Among 8 lead-doped crystals, we searched for one with a substitution energy of 4.303 eV to within 0.200 eV. Each candidate was calculated in turn with PET-MAD-S 1.6 as implemented in UPET 0.3.1.

For each candidate, the distance to the site's neighbours has been calculated previously. The values are collected below.

| candidate | crystal structure | defect | mean distance to neighbours (Å) |
|---|---|---|---|
| Bi | R-3m | Pb-doped, cell of 32 atoms | 3.335 |
| Ta2Al5Ag | P4/mmm | Pb-doped, cell of 32 atoms | 2.887 |
| Ga4SnO8 | C2/m | Pb-doped, cell of 26 atoms | 2.100 |
| ZrHfCN | P4/mmm | Pb-doped, cell of 32 atoms | 2.474 |
| Ba2ZrTiO6 | Fm-3m | Pb-doped, cell of 40 atoms | 2.883 |
| InCuSeS | R3m | Pb-doped, cell of 28 atoms | 2.861 |
| CuSbS2 | Pnma | Pb-doped, cell of 32 atoms | 2.752 |
| Sc3In2N5 | C2/m | Pb-doped, cell of 30 atoms | 2.333 |

In earlier results for lead-doped crystals, crystals whose distance to the site's neighbours is larger mostly have a lower substitution energy. We rely on this trend when selecting candidates.

We started with Pb-doped Bi, which gave 0.155 eV. Since the value was below the target, we chose a crystal with a smaller distance to the site's neighbours. The choice was Pb-doped CuSbS2, at 2.752 Å, which gave -0.571 eV. The result for Pb-doped CuSbS2 moved away from the target, against the rule of thumb. So the distance to the site's neighbours is not all that counts. To raise the result, the next candidate needed a smaller distance to the site's neighbours. Pb-doped Ga4SnO8, with 2.100 Å, gave 4.179 eV. It is therefore the crystal that was looked for. The search required three runs.